## Selecting from crystals of space group F-43m that contain oxygen by minimum direct gap

Among 12 crystals of space group F-43m that contain oxygen, we want one with a minimum direct gap of 4.7 eV, give or take 0.2 eV. The calculations use AM05 in SIESTA 5.4.2 and treat one candidate per run.

To guide the choice, here is the mean atomic mass of every candidate, known before the search.

```
candidate   mean atomic mass (u)
MgHfTiPbO6                 55.39
HfSiO4                     45.10
TiSiO4                     23.32
KCaZrNbO6                  35.93
RbIO4                      46.06
KCaZrTaO6                  44.73
SiCO4                      17.35
CsLiCrO4                   36.55
SrMgHfTiO6                 43.43
BaMgHfTiO6                 48.40
ZrSiO4                     30.55
KCaZrBiO6                  47.54
```

To choose the next candidate, the workflow relies on earlier results for crystals of space group F-43m that contain oxygen: in these, a higher mean atomic mass mostly comes with a smaller minimum direct gap.

First up is RbIO4, with a result of 2.0 eV. That is too low, so the next candidate has a lower mean atomic mass: ZrSiO4, with 30.55 u. It gives 5.5 eV. From a straight line through the last two points, the target should lie near a mean atomic mass of 34.10 u. Among the remaining candidates, KCaZrNbO6 (35.93 u) is closest, and it yields 2.2 eV. After three runs, the workflow stops without finding a suitable crystal. The earlier results and the search rule point to a mean atomic mass between 30.55 u and 35.93 u. No candidate left to try lies in that interval, and the nearest value we obtained was 5.5 eV, for ZrSiO4.